**Tuning the band gap of RbLiTa2O6 (Pmm2) through the strain along [100] under uniaxial stress**

At what strain along [100] under uniaxial stress does the band gap of RbLiTa2O6 (Pmm2) reach 2.131 eV, within 0.005 eV? Calculations with PBE in GPAW answer the question. The crystal structures were relaxed beforehand with PBEsol. Runs were possible at a fixed set of values, namely -1, 0, +1 and +2 %.

The first run, at 0 %, gives 2.193 eV. Too high, then. One point alone does not reveal the direction, so the next run is at -1 %. It returns 2.234 eV.

Wrong direction, then. The search switches to the other side, at +2 %, which yields 2.128 eV. That is within the tolerance, so the search ends here. Between the runs, an interpolation puts exactly 2.131 eV at about +1.91 %.

All of the calculations described so far appear below. They are listed in the order they were run.

```
strain (%)  band gap (eV)
0                   2.193
-1                  2.234
2                   2.128
```